**Searching among crystals of space group Cm for a target formation energy**

Which of the 8 crystals of space group Cm reaches a formation energy of -0.9930 eV/atom, within 0.0400 eV/atom? The candidates are calculated in turn with SevenNet-l3i5, using SevenNet 0.13.0.

The candidates and their known mean atomic mass are as follows.

| candidate | mean atomic mass (u) |
|---|---|
| Co4SiGe3 | 60 |
| Al5GaPN5 | 25 |
| Sc2AlGaN4 | 30 |
| ScInO3 | 42 |
| Al3InSb2AsP | 68 |
| Al4As3P | 45 |
| InPtRuSb | 133 |
| AlGa4SbAs2P2 | 64 |

For crystals of space group Cm, earlier results indicate that a higher mean atomic mass mostly goes with a higher formation energy, and the choice of candidates is guided by this.

1. For Al4As3P, taken first, the result is -0.5299 eV/atom.
2. The value is above the target, which points to a lower mean atomic mass. Accordingly, Al5GaPN5 (mean atomic mass 25 u) is calculated and gives -0.9985 eV/atom.

This agrees with the target of -0.9930 eV/atom within the tolerance, which identifies the crystal sought after two runs.